For Si4SnC5 (P3m1), the aim is a volume per atom of 11.547 Å³ within 0.020 Å³, reached by varying the biaxial strain in the (0001) plane. The runs use PBEsol in VASP. Runs can be carried out at -0.75, 0, +0.75 and +1.5 %, and at no other setting.

The search begins at 0 %, where the result is 11.403 Å³. It is known that stretching a crystal usually gives it more volume. As the result so far is too low, the search moves to +0.75 %, where the value is 11.553 Å³.

This value lies within the tolerance of the target, so the search stops here. The runs, interpolated, indicate that 11.547 Å³ is met exactly at about +0.720 %.